# Locating a wanted mean nearest-neighbour distance among crystals of space group P3m1 that contain nitrogen

I ask which of 13 crystals of space group P3m1 that contain nitrogen has a mean nearest-neighbour distance of 1.992 Å, within 0.030 Å, and calculate the mean nearest-neighbour distance for one candidate at a time with rVV10 in the unnamed code. For every candidate I already have the mean atomic mass, as the following table shows.

```
candidate	mean atomic mass (u)
Al5InSbN5	36.8
Al4Ga2Sb3N3	54.6
AlB5Sb2N4	31.7
Al5BAsN5	24.2
AlB5As2N4	23.9
GaInSbN	80.1
AlBSbN	43.4
In2NCl	69.8
Al2NCl	25.9
Al3B5P2N6	17.6
Ga3InSbN3	61.0
In2B4Sb3N3	56.7
AlB5P2N4	16.6
```

I choose candidates with the help of earlier results for crystals of space group P3m1 that contain nitrogen: in these, the mean atomic mass and the mean nearest-neighbour distance mostly rise together, so a higher mean atomic mass points to a larger mean nearest-neighbour distance. Beginning with AlBSbN, I get 2.029 Å. Too high. I therefore pick Al5InSbN5, whose mean atomic mass is lower at 36.8 u, and obtain 2.001 Å. This is the crystal I was looking for.